On finding a specified cohesive energy among crystals that contain silicon

One of 9 crystals that contain silicon is to be identified whose cohesive energy comes to 5.602 eV/atom, within 0.050 eV/atom. The candidates are calculated in turn with RPA@HF in VASP 6.6.1. Before these calculations, the structures were relaxed with r2SCAN.

For all candidates the mean atomic mass is available in advance. It is listed below.

| candidate | mean atomic mass (u) |
|---|---|
| Ca2SiO4 (I4/mmm) | 25 |
| Ba2SiGeN4 (I-4) | 54 |
| Ca2SiGeO6 (Fm-3m) | 28 |
| SiO2 (rutile) | 20 |
| Ca2SiGeN4 (I-4) | 30 |
| Sr2SiO4 (I4/mmm) | 38 |
| Ba2SiO4 (I4/mmm) | 52 |
| BeAl2SiAs4 (I-42m) | 49 |
| AgSiBO4 (I-4) | 30 |

Earlier results for crystals that contain silicon show that those with a higher mean atomic mass mostly have a lower cohesive energy. This guides the choice of the next candidate.

The first candidate is BeAl2SiAs4, whose cohesive energy comes out as 3.493 eV/atom. This is too low, so a crystal with a lower mean atomic mass is taken next: SiO2, with a mean atomic mass of 20 u. It gives 5.948 eV/atom. By a linear estimate, the target corresponds to a mean atomic mass of about 24 u. The candidate nearest to this, Ca2SiO4 at 25 u, yields 5.619 eV/atom. The crystal thus meets the target of 5.602 eV/atom, and no further candidate is examined.